**Setting the effective electron mass of CaWO4 (I4_1/a) by biaxial strain in the (001) plane**

Target: an effective electron mass of 3.343 mₑ for CaWO4 (I4_1/a), within 0.010 mₑ. Setting: biaxial strain in the (001) plane. Method: PBE in VASP. Runs can be done only at -3, -2, -1 and 0 %, and at no other settings.

At 0 %, the first result is 3.132 mₑ.

Run one used an extreme setting, and its value was too low. That leaves settings on one side only, and −2 % comes next, giving 3.223 mₑ.

Still not far enough, although the direction was right. At −3 %, the result is 3.342 mₑ.

Close enough to 3.343 mₑ, so no further runs are needed.